The objective is to find, among 12 crystals that contain boron, a crystal whose band gap is 3.0 eV within 0.2 eV. Each candidate is calculated separately with PBE+D3 in CP2K 2026.2. The table below lists the mean nearest-neighbour distance of each candidate, as known from earlier calculations.

| candidate | structure | mean nearest-neighbour distance (Å) |
|---|---|---|
| Al2GaBAs4 | Cm | 2.3088 |
| BP | NiAs type | 2.1611 |
| AlBAs2 | R3m | 2.1935 |
| BAsO4 | I-4 | 1.5253 |
| Ba2HgB2O6 | R-3m | 1.7490 |
| GaBAs2 | P3m1 | 2.2170 |
| AlB2AsP2 | P3m1 | 2.0350 |
| AlB5P6 | P-62m | 1.8984 |
| AlBP2 | Pmn2_1 | 2.0718 |
| BP | R-3m | 1.8602 |
| AlB7N8 | P-6m2 | 1.5059 |
| AlBN2 | P3m1 | 1.6552 |

Within crystals that contain boron, earlier results show a smaller band gap for most of those with a larger mean nearest-neighbour distance. This serves as a guide in choosing among the candidates.

For AlBAs2, the first candidate, the calculated band gap is 0.5 eV. Since the result falls short of the target, the next candidate should have a smaller mean nearest-neighbour distance. This is AlBN2 (1.6552 Å), which gives 4.1 eV. A straight line through the last two results puts the target at a mean nearest-neighbour distance of about 1.8197 Å. Of the remaining candidates, BP (R-3m) comes nearest (1.8602 Å), and it gives 0.8 eV. From a straight line through the previous two results, the target should lie at a mean nearest-neighbour distance of about 1.7235 Å. The nearest remaining crystal, Ba2HgB2O6 at 1.7490 Å, gives 1.4 eV. After four runs, no untried candidate lies within the expected range of mean nearest-neighbour distance, which runs from 1.6552 Å to 1.7490 Å. The nearest value recorded was 4.1 eV, for AlBN2. The search therefore ends here without a result.